**Setting the mean nearest-neighbour distance of BaSn2PbO6 (Amm2) by adjusting the biaxial strain in the (001) plane**

Aim: find the biaxial strain in the (001) plane at which BaSn2PbO6 (Amm2) has a mean nearest-neighbour distance of 2.2113 Å, within 0.0010 Å, using optB88-vdW in SIESTA. Runs are possible only at 0, +1, +2 and +3 %.

At 0 %, the first run gives 2.1984 Å. Because stretching a crystal usually moves its atoms apart, a value that is too low points to +1 % as the next setting. It gives 2.2045 Å. A straight line through the last two runs reaches the target at about +2.1 %. The nearest available setting, +2 %, gives 2.2113 Å. That is close enough to the target of 2.2113 Å, and the search stops after three runs.

The table lists every run from this page in the order it was made.

```
strain (%),mean nearest-neighbour distance (Å)
0,2.1984
1,2.2045
2,2.2113
```